**Candidates from crystals that contain lanthanum with a prescribed bulk modulus**

We sought, among 15 crystals that contain lanthanum, a crystal with a bulk modulus of 53.96 GPa, within 5.00 GPa. The bulk modulus was calculated for one candidate at a time with PET-OMat-S in UPET 0.3.1.

Each candidate's volume per atom is already known from earlier calculations, and the values are tabulated as follows.

| candidate | volume per atom (Å³) |
|---|---|
| LiLaCdAs2 (Pmmm) | 22.231 |
| LaMn4Ga8 (I4/mmm) | 16.089 |
| LaVSO2 (P4/mmm) | 15.462 |
| La2AlGaO6 (P4/mmm) | 11.538 |
| SrLaNi2S6 (Fm-3m) | 19.003 |
| LaY2 (P-6m2) | 34.403 |
| SrLaPd4Ge4 (P4/mmm) | 20.144 |
| ThLaAg4 (P6/mmm) | 24.090 |
| La2Ga5In5Co (I-4m2) | 23.893 |
| LaGdB12 (Fm-3m) | 10.090 |
| Ca3LaIn4 (I-4m2) | 29.544 |
| LaCoCuSi2 (I-4m2) | 16.643 |
| La3InC (Pm-3m) | 28.798 |
| LaZn2GaAs (P4/nmm) | 20.563 |
| La2VMnO6 (R-3) | 12.780 |

Among crystals that contain lanthanum, a larger volume per atom has in earlier results mostly gone with a lower bulk modulus. The selection of candidates was guided accordingly. Starting with LaMn4Ga8, the calculated bulk modulus is 74.87 GPa. The value lies above the target. The next candidate, SrLaNi2S6, has a larger volume per atom of 19.003 Å³ and yields 83.53 GPa. For SrLaNi2S6, the value departs from the target instead of approaching it. The volume per atom alone therefore does not account for the trend. As the result exceeds the target, we turned to La2Ga5In5Co, whose volume per atom is larger (23.893 Å³). The calculated value is 42.53 GPa. A straight line through the last two results puts the target at a volume per atom of about 22.530 Å³. Of the remaining candidates, LiLaCdAs2 comes closest (22.231 Å³), and it gives 54.38 GPa. Its value matches the target of 53.96 GPa within the tolerance, so this is the crystal being looked for.